The question to be answered is at which biaxial strain in the (111) plane the volume per atom of Fe3Ni (Cu3Au type) reaches 10.343 Å³, within 0.030 Å³. It is answered by calculations with PBEsol in VASP. It is assumed that runs are possible at -3.6, -2.4, -1.2 and 0 % and at no other settings.

A starting value of 10.567 Å³ is obtained at 0 %.

The next setting is fixed by the observation that stretching a crystal usually gives it more volume. As the present value is too high, the run is made at -1.2 %. It gives 10.351 Å³.

The result agrees with the target within the tolerance, so the search is stopped after two runs.